We want the biaxial strain in the (0001) plane at which Ge (P6_3/mmc) has a maximum zone-centre phonon frequency without LO shift of 367.82 cm⁻¹, give or take 2.00 cm⁻¹. To find it we run Tersoff calculations with LAMMPS 22 Jul 2025. We're limited here, because the only settings available for a run are -4.5, -3, -1.5 and 0 %.

The first run is at 0 %, and it comes out at 329.93 cm⁻¹. An extreme setting was tried first, and its value is too low. The search therefore moves to the remaining side, starting with −3 %, which yields 356.26 cm⁻¹. A straight line through the last two runs reaches the target at about −4.3 %. The nearest setting we can use is −4.5 %, and it gives 368.64 cm⁻¹. That is within the tolerance of the target, so the search stops here.